I wanted to find which of 10 crystals that contain bismuth has an elastic constant C11 of 77.38 GPa, within 0.60 GPa, calculating the elastic constant C11 for one candidate at a time with PET-OMAD-S+D3(BJ) in UPET 0.3.1.

From earlier calculations I already have the formation energy for every candidate, as shown in the following table.

| candidate | structure | formation energy (eV/atom) |
|---|---|---|
| ScBi2SbS6 | R3m | -0.838 |
| BiPS4 | I-4 | -0.351 |
| In5BiSb4 | R3m | 0.038 |
| BiSb3Se6 | R3m | -0.283 |
| Bi2TeSeS | R3m | -0.328 |
| BiSbSe3 | R3m | -0.317 |
| BiSbTeSe2 | R3m | -0.238 |
| Bi2TeSe | P3m1 | -0.253 |
| In4GeBi2Te | I-42m | 0.063 |
| BiSbTe2S | R3m | -0.279 |

For crystals that contain bismuth, earlier results show that a higher formation energy mostly goes with a lower elastic constant C11, and I choose the next candidate on that basis.

I began with ScBi2SbS6, whose elastic constant C11 I calculated as 90.62 GPa.

The result is above the target. Next came BiPS4, with a higher formation energy of -0.351 eV/atom, which gave 83.20 GPa.

The two latest results, joined by a straight line, point to a formation energy of roughly 0.031 eV/atom. I chose In5BiSb4, whose formation energy of 0.038 eV/atom is closest, and got 71.62 GPa.

Linear estimate: formation energy of about -0.155 eV/atom. Nearest remaining candidate: BiSbTeSe2, -0.238 eV/atom. Result: 82.08 GPa.

After four runs, I am ending the search without a match. Based on the results so far and the rule guiding the search, the crystal I am looking for should have a formation energy between -0.238 eV/atom and 0.038 eV/atom, but none of the untried candidates falls in that range. The closest result was that of BiSbTeSe2, with 82.08 GPa.